In this exercise we look among 11 films with (110) faces that contain tungsten for one with a surface energy of 3.56 J/m², within 0.04 J/m². The surface energy is calculated for one candidate at a time with PBEsol in VASP 6.6.1. From earlier calculations we know the mean nearest-neighbour distance of each candidate, and these values are collected in the table that follows.

| candidate | crystal structure | film | mean nearest-neighbour distance (Å) |
|---|---|---|---|
| TaVWSi6(110) | I4mm | 9.0 Å | 2.54 |
| WSi2(110) | I4/mmm | 13.6 Å | 2.54 |
| FeW3(110) | Fm-3m | 6.5 Å | 2.60 |
| WMoN(110) | I4_1md | 4.5 Å | 1.97 |
| NiW(110) | P4/mmm | 9.4 Å | 2.55 |
| WMo6(110) | C2/m | 4.3 Å | 2.46 |
| WMo3(110) | P4/mmm | 6.7 Å | 2.65 |
| W(110) | bcc | 13.4 Å | 2.69 |
| WAs(110) | I4_1md | 7.1 Å | 2.49 |
| CuPt2W(110) | P4/mmm | 3.9 Å | 2.60 |
| TiV2W(110) | Heusler | 8.7 Å | 2.55 |

We can guide the search with a trend seen in earlier results for films with (110) faces that contain tungsten: where the mean nearest-neighbour distance is larger, the surface energy is mostly higher as well. Our first choice is WAs(110). Its surface energy is 1.58 J/m². Since we are below the target, the next candidate should have a larger mean nearest-neighbour distance. We choose WMo3(110), whose mean nearest-neighbour distance is 2.65 Å, and get 3.31 J/m². A straight line through the last two results puts the target at a mean nearest-neighbour distance of about 2.67 Å. Nearest remaining: W(110) (2.69 Å), which gives 3.54 J/m². The search among the crystals is complete, since this one meets the target of 3.56 J/m².